Which thickness of a film with (110) faces gives TiSi (Pnma) the wanted density of states near the Fermi level

Search over the thickness of a film with (110) faces for TiSi (Pnma), target density of states near the Fermi level 0.495 states/eV per atom, tolerance 0.010 states/eV per atom. Method r2SCAN, program VASP 6.6.1. Only the following settings are open for runs: 4.7, 6.3, 7.9 and 9.5 Å.

Run 1, at 4.7 Å, gives 0.785 states/eV per atom. The starting setting was the end of the available range, and its value was too high. The search can move in one direction only. Next: 7.9 Å, giving 0.593 states/eV per atom. Not yet far enough. Continuing in the same direction to 9.5 Å gives 0.497 states/eV per atom. The target was 0.495 states/eV per atom, and this result is within tolerance. Done.